The question is which of 12 crystals of space group Imm2 that contain phosphorus comes within 1.0 GPa of a shear modulus of 23.4 GPa. Calculations with PET-OMat-S in UPET 0.3.1 check one candidate at a time. Each candidate already has a calculated formation energy. The values are these:

```
candidate      formation energy (eV/atom)
AlIn4P5                            -0.306
Al5AsP3N                           -0.597
Ga2InAs2P                          -0.308
Al3SbAsP                           -0.373
Ga7As2P3N2                         -0.235
AlGaInP3                           -0.412
TiSnP2N6                           -0.445
Al2GaP3                            -0.559
AlGa2P3                            -0.490
In3SbAsP                           -0.163
Al7Sb4P3                           -0.292
Al4In4Bi4AsP3                      -0.086
```

Earlier results on crystals of space group Imm2 that contain phosphorus guide the selection. Where the formation energy is higher, the shear modulus is mostly lower.

The candidate Al5AsP3N goes first and gives 49.0 GPa. The result exceeds the target. We move to a higher formation energy and pick Ga2InAs2P (-0.308 eV/atom), which gives 34.3 GPa. From a straight line through the last two points, the target falls at a formation energy of about -0.094 eV/atom. We take Al4In4Bi4AsP3 (-0.086 eV/atom), the nearest one left, and get 19.3 GPa. A linear estimate points to a formation energy of roughly -0.147 eV/atom. The closest remaining candidate is In3SbAsP, with -0.163 eV/atom. It yields 22.7 GPa. This crystal is the one the search looks for, and the search ends after four runs.